Finding the share of In replaced by Ga that gives InSe (single layer) the mean nearest-neighbour distance we want

At what share of In replaced by Ga does the mean nearest-neighbour distance of InSe (single layer) reach 2.4866 Å, to within 0.0070 Å? In this example we answer that question with PBEsol calculations in the unnamed code. Each calculation has to use one of the settings listed here: 0, 25, 50, 75 and 100 %.

We begin at 25 %, which gives 2.5678 Å. Too high, then. One run alone does not show the direction, so we also run at 75 %, which gives 2.4735 Å.

With the target bracketed by 25 % and 75 %, the next setting is 50 %, which gives 2.4905 Å. That falls within the tolerance, and the search is complete. If we interpolate between runs, the value would be exactly 2.4866 Å at roughly 55.7 %.